The aim is to find the strain along [100] under uniaxial stress for which Sc2TaNbO8 (P2) has a transverse strain of -0.956 %, with a tolerance of 0.100 %. Each run is a calculation with PBEsol in VASP. Results can be looked up for the settings -2.4, -1.2, +1.2 and +2.4 %, but not for any intermediate setting.

The search begins with a run at -1.2 %. The result is 0.503 %.

We know that a crystal that is stretched in one direction usually shrinks across it. With the value too high, the next run uses +2.4 % and gives -0.978 %.

Since this is within the tolerance, the search is complete.

For an exact value of -0.956 %, interpolation between the runs gives about +2.35 %.